A screen of crystals of space group Cm that contain sulfur for a chosen formation energy

This search asks which of 12 crystals of space group Cm that contain sulfur reaches a formation energy of -0.406 eV/atom, within 0.020 eV/atom. The formation energy is computed for a single candidate at each step, with PBEsol in GPAW. The table below gives the known mean atomic mass of each candidate.

```
candidate      mean atomic mass (u)
Sn5Pb5Te4S6                  116.62
Bi4Te3S3                     131.49
ZnCd4S5                       67.53
AlGa2InS6                     47.36
Hg4SeS3                      122.19
Ta3VS10                       65.31
Mg3ZnS4                       33.32
Cd4SeS3                       78.10
Ge3Sn2Te2Se2S                 90.05
Zn4SeS3                       54.58
SnPb5Se3S3                   123.98
Cd3HgTeS3                     95.20
```

Earlier results give us a hint for crystals of space group Cm that contain sulfur. Those whose mean atomic mass is higher mostly have a formation energy that is higher, so we pick candidates with that in mind. Our first calculation is for ZnCd4S5, and it gives a formation energy of -0.671 eV/atom. That is too low, so the next candidate should have a higher mean atomic mass: Cd3HgTeS3, with 95.20 u. It gives -0.460 eV/atom. We need to go up, so we try a higher mean atomic mass: Sn5Pb5Te4S6 at 116.62 u, which gives -0.404 eV/atom. This crystal is the one we were looking for, and the search stops here.